# Adjusting pressure to reach a target Drude plasma energy for ScAl3 (Cu3Au type)

At which pressure does the Drude plasma energy of ScAl3 (Cu3Au type) equal 6.095 eV, within 0.020 eV? r2SCAN calculations in the unnamed plane-wave code are used to answer this. Runs are available at 0, 2.5, 5 and 10 GPa and at no intermediate or further settings.

The first run, at 0 GPa, gives 5.915 eV. With the first run at the edge of the range giving too low a value, the search could only move in one direction. 5 GPa was therefore used next and gave 6.036 eV. Continuing in the same direction to 10 GPa gives 6.143 eV, as the previous step was too short. The target of 6.095 eV lies between the results for 5 GPa and 10 GPa, which are neighbouring settings, but neither result is within the tolerance. The closest is 10 GPa, with 6.143 eV. A straight line between the two results reaches the target at about 7.8 GPa.

The table below lists all runs described above in the order in which they were carried out.

\begin{tabular}{lr}
\hline
pressure (GPa) & Drude plasma energy (eV) \\
\hline
0 & 5.915 \\
5 & 6.036 \\
10 & 6.143 \\
\hline
\end{tabular}